Among 11 crystals that contain molybdenum, we seek one whose formation energy equals -0.586 eV/atom within 0.060 eV/atom, evaluating the candidates one after another with PBE in Quantum ESPRESSO 7.5. The mean atomic mass is already known for every candidate and is listed in the table below.

```
candidate    structure  mean atomic mass (u)
CrAgMoBiO8         I-4                 49.40
FeMoB8            C2/m                 23.83
FeCo2MoP2        P-62m                 55.27
FeNiPtMo          P4mm                101.39
Hf2VMoN4          P4mm                 69.99
VMoN2         P6_3/mmc                 43.73
TaMo6             Fmmm                108.09
MoPb2           P6_222                170.12
TiCr2Mo3N6       P-31m                 43.65
TaMo3Si4Ge4       I4mm                 72.64
Li2ReMoO6          R-3                 39.20
```

Since earlier results for crystals that contain molybdenum show a higher mean atomic mass mostly accompanying a higher formation energy, the search among them relied on this tendency.

1. We begin with TaMo6, which gives -0.042 eV/atom.
2. The result is above the target, so TaMo3Si4Ge4, with a lower mean atomic mass of 72.64 u, is calculated next and gives -0.270 eV/atom.
3. The value exceeds the target, so the next candidate has a lower mean atomic mass. This is FeCo2MoP2, with 55.27 u, and it gives -0.555 eV/atom.

This is the crystal that was sought, and the search ends here.